For Al4SbAs3 (R3m), the biaxial strain in the (10-10) plane yielding a density of 3.69 g/cm³ to within 0.01 g/cm³ is sought. PBEsol calculations with Quantum ESPRESSO are used for this purpose. The search was confined to the discrete settings 0, +1.2, +2.4 and +3.6 %.

The first run, at 0 %, gives 3.87 g/cm³.

The current value was too high. Given that stretching a crystal usually lowers its density, a run at +2.4 % was carried out, and 3.75 g/cm³ was found.

A straight line through the last two runs reaches the target at about +3.6 %. The nearest available setting, +3.6 %, gives 3.69 g/cm³.

This result is within the tolerance, so the search was concluded.